Which of 9 crystals of three elements has a band gap of 4.42 eV within 0.20 eV? The band gap is calculated with r2SCAN+D4 in VASP, one candidate at a time. The structures had been relaxed with LDA before these calculations. The table gives the known mean atomic mass of each candidate.

| candidate | structure | mean atomic mass (u) |
|---|---|---|
| Ga4AsN3 | P3m1 | 49.48 |
| GaAuTe2 | P3m1 | 130.47 |
| Mg2Cu3Au | R-3m | 72.70 |
| Li2ICl | R-3m | 44.06 |
| MgZnO2 | P3m1 | 30.42 |
| MgZnO2 | R-3m | 30.42 |
| GaAlN2 | P3m1 | 31.18 |
| Mg2Cu3Ag | R-3m | 57.85 |
| AlBN2 | P3m1 | 16.45 |

Previous results for crystals of three elements link a higher mean atomic mass mostly to a smaller band gap, and the choice is based on this.

Mg2Cu3Au comes first and gives 0.00 eV.

This is too low, so a crystal with a lower mean atomic mass follows: MgZnO2 (P3m1) (30.42 u), which gives 2.39 eV.

Since the result is too low, we turn to a lower mean atomic mass and take AlBN2 (16.45 u). It gives 4.50 eV.

The search therefore ends here, with this crystal as the one sought.